## Pressure as a means of setting the density of BaHfO2F2 (R3m)

For BaHfO2F2 (R3m), the pressure is sought that yields a density of 7.551 g/cm³, with a tolerance of 0.010 g/cm³. Answers are obtained from PET-OMAD-S calculations carried out with UPET 0.3.1. The set of settings at which runs were possible comprises 0, 1.5, 3 and 4.5 GPa and no others.

The first run, at 0 GPa, gives 7.466 g/cm³. The value obtained so far is too low. Since pressure raises the density, the next run used 1.5 GPa, which gave 7.555 g/cm³. The result agrees with the target of 7.551 g/cm³ within the tolerance, which concludes the search.